We searched for the share of N replaced by P at which NbN (NiAs type) had a distance to the site's neighbours of 2.3567 Å, allowing a deviation of 0.0008 Å. All runs used PBE in Quantum ESPRESSO. We could only run calculations at 0, 5.56, 12.5 and 25 %, so we limited the search to these settings.

The first run, at 5.56 %, gave 2.3550 Å. We were below the target and did not yet know the direction, so we tested 25 %. The result was 2.5335 Å. Since the target fell between the values at 5.56 % and 25 %, the next run was at 12.5 %, in between. The result was 2.3569 Å. That met the target: at 12.5 % the value was 2.3569 Å. We needed three runs in total to reach 2.3567 Å. If we interpolated between our runs, exactly 2.3567 Å would come at about 11.77 %.